The aim of this experiment is to find the biaxial strain in the (001) plane at which HfO2 (I4_1/amd) has a density of 8.48 g/cm³, with a tolerance of 0.01 g/cm³. The runs use PBE in CP2K. Calculations are available only at the following settings: -3, -2, -1 and 0 %.

We begin at 0 %, which yields 8.35 g/cm³.

So far the result is too low. It is known that stretching a crystal usually lowers its density. The search therefore continues with −2 %, and the calculation returns 8.48 g/cm³. This value satisfies the tolerance, so the protocol stops at this point.